The question for ZnSe (zinc blende) is this: at which share of Se replaced by S does its band gap come to 1.298 eV, within 0.030 eV? Calculations with PBEsol in VASP 6.6.1 will tell us. The calculations, however, can be carried out only at 0, 25, 50, 75 and 100 %, so any answer has to come from among these settings.

The first run, at 75 %, gives 1.788 eV. That lies above the target. With only one run we do not yet know which way to move, so we add a run at 50 %, which yields 1.547 eV.

By a linear estimate from the last two runs, the target should lie at about 24 %. The run at 25 %, the nearest setting available, gives 1.387 eV. A linear estimate from the last two runs places the target near 11 %. The nearest setting we can use is 0 %, and there the calculation gives 1.233 eV. Between the neighbouring settings 0 % and 25 % the result passes through the target of 1.298 eV, but neither of them lands within the tolerance. The best we can offer is 0 %, at 1.233 eV. A straight line through the two results suggests that the target corresponds to roughly 11 %.

The following table brings together the runs from the preceding discussion, arranged in the order in which they were done.

```
share replaced (%),band gap (eV)
75,1.788
50,1.547
25,1.387
0,1.233
```